This search determines the pressure that brings the density of MgCu2SiO4 (P-3m1) to 4.67 g/cm³ (tolerance 0.01 g/cm³). Each run is a rigid-ion Morse calculation in LAMMPS. Runs are available only at 0, 2, 4 and 6 GPa.

At 6 GPa, the starting point, the result is 4.79 g/cm³. The current value is too high, and pressure raises the density. This points to 4 GPa as the next setting. It gives 4.73 g/cm³. A straight line through the last two runs reaches the target at about 2.0 GPa. The nearest available setting, 2 GPa, gives 4.67 g/cm³. The value falls inside the tolerance, and the search ends here.